Finding a crystal with a required mean nearest-neighbour distance among crystals that contain tantalum

We wish to identify which of 9 crystals that contain tantalum comes within 0.0300 Å of a mean nearest-neighbour distance of 2.4993 Å. Each candidate is calculated separately in VASP with SCAN. The table below gives the mean atomic mass of each candidate, which is known in advance.

```
candidate                  mean atomic mass (u)
Sr2ScTaO6 (Pmm2)                           49.7
Ta3NbAs3P (C2)                            111.4
Ta2MoO8 (Cmm2)                             53.3
TaP (I4_1md)                              106.0
TaZnO3 (cubic perovskite)                  58.9
LiTaNbHO6 (R3)                             37.8
Ta2PbBi2O9 (I4/mmm)                        80.8
Ta4NbCr3C4 (Pm)                            85.1
TaAs (P6_3/mmc)                           127.9
```

Earlier results for crystals that contain tantalum show that those with a higher mean atomic mass mostly have a larger mean nearest-neighbour distance. We use this trend to guide our choice.

The first candidate is LiTaNbHO6, with a calculated mean nearest-neighbour distance of 1.7481 Å. Because this is too low, the next run is for Ta3NbAs3P, a crystal with a higher mean atomic mass (111.4 u). It yields 2.5600 Å. A straight line through the last two results places the target at a mean atomic mass of about 105.9 u. Of the remaining candidates, TaP comes nearest, with 106.0 u, and it gives 2.5128 Å. This crystal meets the target within the tolerance, which concludes the search.